At what biaxial strain in the (001) plane does the density of AlPTe2S2 (C2) come to 3.606 g/cm³, within 0.007 g/cm³? Calculations with PBE+D3(BJ) in CP2K 2026.2 answer this. The runs are restricted to -1.5, 0, +1.5 and +3 %.

The first run, at 0 %, gives 3.619 g/cm³. The value so far is too high. Since stretching a crystal usually lowers its density, the next run uses +3 %, which gives 3.549 g/cm³.

With the target bracketed by 0 % and +3 %, a run at +1.5 % yields 3.584 g/cm³. Neither 0 % nor +1.5 %, adjacent among the available settings, gives a result within the tolerance of the target value, although the target of 3.606 g/cm³ lies between them. The best available is 0 %, at 3.619 g/cm³. The straight line joining the two results meets the target at about +0.6 %.

The table below gives every run in sequence.

| strain (%) | density (g/cm³) |
|---|---|
| 0 | 3.619 |
| 3 | 3.549 |
| 1.5 | 3.584 |